## Finding the crystal among films that contain oxygen with the wanted electron affinity

This search goes through 13 films that contain oxygen looking for an electron affinity of 2.9 eV, within 0.1 eV. We run PBE0@PBE in GPAW on one candidate at a time. All geometries come from an earlier relaxation with PBEsol. Earlier calculations already give the band gap of each candidate, listed below.

```
candidate	crystal structure	film	band gap (eV)
Li2CO3(001)	C2/c	5.6 Å	7.440
ZrO2(001)	Pnma	9.7 Å	6.117
Li4TaAlO6(010)	Amm2	10.3 Å	5.949
SiGeN2O(100)	–	10 Å, N at the surface	5.144
Zr3Se2O4(100)	–	8 Å, Se at the surface	3.774
Zr4HfO10(101)	I4/m	8.5 Å	6.515
Y2Si2O7(110)	C2/m	16.1 Å	6.742
Al2Ge2O7(001)	C2/c	13.7 Å	6.085
BeO(10-10)	wurtzite	7.0 Å	7.972
K2SBr2O5(11-20)	–	12 Å, S at the surface	5.148
LiAlO2(001)	P4_12_12	4.7 Å	5.871
GeSnO4(001)	P-42_1m	6.1 Å	3.770
HfMoO5(100)	Pmn2_1	7.7 Å	4.532
```

For films that contain oxygen, past results suggest that a smaller electron affinity usually comes with a larger band gap. We pick candidates with that in mind.

First up is Al2Ge2O7(001), with an electron affinity of 3.6 eV. To bring the value down to the target, we chose a crystal with a larger band gap, namely Y2Si2O7(110) at 6.742 eV. The result is 1.3 eV. Going by a linear estimate from the last two results, the target lies at a band gap of about 6.285 eV. The best match left is ZrO2(001) at 6.117 eV, giving 2.9 eV. This meets the target: ZrO2(001) comes out at 2.9 eV, after three runs.